**Determination of the pressure required for a target density in MgZnPI (P3m1)**

For MgZnPI (P3m1), the pressure required to bring the density to 3.808 g/cm³, within 0.040 g/cm³, was established by a series of PBE+D3 calculations with SIESTA. Runs can be performed only at the settings 0, 2, 4 and 8 GPa, and no intermediate values are accessible.

A first run at 4 GPa gave 4.027 g/cm³. The value obtained so far was too high. Since pressure raises the density, the search moved to 0 GPa, which gave 3.619 g/cm³. A linear estimate based on the last two results places the target near 1.9 GPa. The closest available setting is 2 GPa, at which 3.834 g/cm³ was obtained. The deviation from the target of 3.808 g/cm³ is smaller than the tolerance, and the search was stopped at this point.